Question: which of 12 indium-doped crystals has a change in volume per atom of 2.3 %, within 0.1 %? The change in volume per atom is calculated with MACE-MPA-0 in MACE, one candidate at a time. The distance to the site's neighbours of each candidate, known from earlier calculations, is listed below.

\begin{tabular}{lrrr}
\hline
candidate & crystal structure & defect & mean distance to neighbours (Å) \\
\hline
Al3Ga2As5 & R3m & In-doped, cell of 30 atoms & 2.6286 \\
Pd & fcc & In-doped, cell of 27 atoms & 2.8115 \\
TiSi2 & Cmcm & In-doped, cell of 30 atoms & 2.8451 \\
BaZrO3 & cubic perovskite & In-doped, cell of 40 atoms & 2.1891 \\
Mg2SiGeO6 & R3 & In-doped, cell of 40 atoms & 2.1317 \\
SiPbC2 & P-4m2 & In-doped, cell of 32 atoms & 2.2415 \\
AgSn2 & fluorite & In-doped, cell of 24 atoms & 2.9531 \\
Si2Ge3Sn5 & R3m & In-doped, cell of 30 atoms & 2.7814 \\
Ge3N4 & Fd-3m & In-doped, cell of 28 atoms & 2.1074 \\
Ni4Pd3SiGe4 & I4mm & In-doped, cell of 24 atoms & 2.7446 \\
Si & diamond & In-doped, cell of 54 atoms & 2.5363 \\
HfTiSiC & Pm & In-doped, cell of 32 atoms & 2.7053 \\
\hline
\end{tabular}

For indium-doped crystals, earlier results indicate that the change in volume per atom is mostly smaller when the distance to the site's neighbours is larger. This is used to select candidates. The search begins with In-doped Ge3N4, for which the calculated change in volume per atom is 2.8 %. The value is above the target. The next candidate, In-doped SiPbC2, has a larger distance to the site's neighbours (2.2415 Å) and gives 2.3 %. This meets the target within the tolerance, and the search among the crystals ends here.